### Tuning the mean nearest-neighbour distance of HfTiN (Cmmm) by strain along [100] under uniaxial stress

Find the strain along [100] under uniaxial stress at which HfTiN (Cmmm) has a mean nearest-neighbour distance of 2.137 Å, within 0.001 Å. The runs use PET-OMat-S in UPET. The available settings are limited to -1.5, -1, -0.5 and 0 %.

Run 1, at 0 %, gives 2.143 Å. With the value too high and given that stretching a crystal usually moves its atoms apart, the search moves to −1 %. Result: 2.136 Å. The result meets the target 2.137 Å within the tolerance, so no further run is needed.